A crystal with a formation energy of −1.863 eV/atom, to within 0.050 eV/atom, is to be found among 12 crystals with the spinel structure that contain selenium. Each candidate is calculated in turn with PBEsol in GPAW. The volume per atom of each candidate, known from earlier calculations, is listed in the following table.

```
candidate	volume per atom (Å³)
CaY2Se4	29.80
Y2ZnSe4	26.07
ZnCr2Se4	20.16
CaMn2Se4	24.16
Y2CdSe4	27.89
ZnIn2Se4	24.44
Y2MgSe4	27.38
V2CuSe4	19.41
Cr2CuSe4	19.11
MgAl2Se4	22.11
Al2CuSe4	20.24
Mn2ZnSe4	20.29
```

In the earlier results for crystals with the spinel structure that contain selenium, the formation energy was mostly lower for crystals whose volume per atom is larger. This trend guided the order in which candidates were examined. Cr2CuSe4 is calculated first. A formation energy of −0.455 eV/atom is obtained. With the result too high, Y2CdSe4 is taken next, as its volume per atom of 27.89 Å³ is larger. It gives −1.510 eV/atom. Since the value is too high, a candidate with a larger volume per atom is chosen. CaY2Se4 (29.80 Å³) gives −1.877 eV/atom. CaY2Se4 gives −1.877 eV/atom and thus meets the target of −1.863 eV/atom, after three runs in total.